### Which of the crystals of three elements has the wanted volume per atom

Which of the 12 crystals of three elements has a volume per atom of 17.52 Å³, within 0.30 Å³? We calculate the volume per atom of one candidate after another with PBE in VASP 6.6.1. For each candidate, the mean atomic mass is known in advance, as the following table shows.

| candidate | mean atomic mass (u) |
|---|---|
| Ti3Al2Ga (P2/m) | 44.5 |
| MnW2B2 (Pbam) | 88.8 |
| AlCuO2 (R3m) | 30.6 |
| Dy3Ni3Ir2 (P6_3/mmc) | 131.0 |
| AgAuSn2 (P-6m2) | 135.6 |
| ZnFe2Pd (Pmm2) | 70.9 |
| CdAg2Au (P3m1) | 131.3 |
| NaTi2O3 (P-3m1) | 27.8 |
| Mn7Zn5B3 (Pmma) | 49.6 |
| Ba3HfF10 (Pmmm) | 55.7 |
| Li5Ta3Cr3 (Cmcm) | 66.7 |
| KRuO4 (I4_1/a) | 34.0 |

To decide which candidate to try, we rely on earlier results for crystals of three elements, in which those with a higher mean atomic mass mostly also have a larger volume per atom.

The search starts with ZnFe2Pd, for which the result is 15.54 Å³.

That is too low, so the next candidate should have a higher mean atomic mass: Dy3Ni3Ir2, with 131.0 u, which gives 17.55 Å³.

We have therefore found the crystal in question and can stop here.